Finding the share of Te replaced by S at which Bi2Sb2Te3Se3 (Cm) attains a chosen formation energy

This section concerns the share of Te replaced by S needed for the formation energy of Bi2Sb2Te3Se3 (Cm) to reach -0.27 eV/atom, within a tolerance of 0.01 eV/atom. I ran PBE+D3(BJ) calculations in GPAW at successive settings. Calculations can be carried out only at the following settings: 0, 33.3, 66.7 and 100 %.

The first run, at 100 %, gave -0.37 eV/atom.

My first run, at an end of the range of settings, fell short of the target. With every remaining setting on one side of it, I continued with 33.3 % and obtained -0.27 eV/atom. The result agrees with the target within the tolerance, and the search was complete after two runs.